Finding the share of Te replaced by Se at which Ag2As2Te3S3 (Cm) reaches a target mean nearest-neighbour distance

For Ag2As2Te3S3 (Cm), where does the mean nearest-neighbour distance hit 2.406 Å, to within 0.005 Å, as we vary the share of Te replaced by Se? We find out with PBE in CP2K. What we have to work with is a fixed set of settings, namely 0, 33.3, 66.7 and 100 %.

Our opening run at 0 % yields 2.494 Å.

The first run lay at the limit of the available settings, and its value is too high. Of the settings left, 33.3 % is taken next. The result is 2.481 Å.

Since the last step went the right way without reaching the target, 100 % is next, and it gives 2.404 Å.

That is within the tolerance of the target, so the search stops here.